The question is which of 14 crystals of three elements has a maximum zone-centre phonon frequency without LO shift of 480 cm⁻¹, within 30 cm⁻¹. The maximum zone-centre phonon frequency without LO shift is calculated with SevenNet-0+D3(BJ) in SevenNet, for one candidate at a time.

Below, the mean nearest-neighbour distance of each candidate is given. All values stem from earlier calculations.

| candidate | mean nearest-neighbour distance (Å) |
|---|---|
| RbNaF2 (R-3m) | 2.5044 |
| Ga7InS8 (P3m1) | 2.3657 |
| MnCdSe2 (R3m) | 2.5497 |
| ZnSnN2 (P2_1/c) | 2.0374 |
| SiCO4 (P-6m2) | 1.4284 |
| AlGaSe3 (Cm) | 2.4433 |
| ZnSn7O8 (Cm) | 2.1710 |
| MnCdTe2 (R3m) | 2.7235 |
| Al4Se3S (P3m1) | 2.4098 |
| LiNbO3 (R3c) | 1.9305 |
| ScInO3 (C2/m) | 2.0590 |
| BaZr2O5 (C2/m) | 2.1178 |
| Hg5SeS4 (Imm2) | 2.5722 |
| CrMoS4 (P-6m2) | 2.3511 |

The choice is guided by earlier results. For crystals of three elements, those with a larger mean nearest-neighbour distance mostly show a lower maximum zone-centre phonon frequency without LO shift.

The search begins with RbNaF2, which gives 280 cm⁻¹.

The result is too low. The next candidate is CrMoS4, with a smaller mean nearest-neighbour distance of 2.3511 Å. It gives 426 cm⁻¹.

The value is too low. So the search moves to a smaller mean nearest-neighbour distance. The next candidate is ZnSn7O8 (2.1710 Å), which gives 466 cm⁻¹.

That matches the target. No further crystal needs to be checked.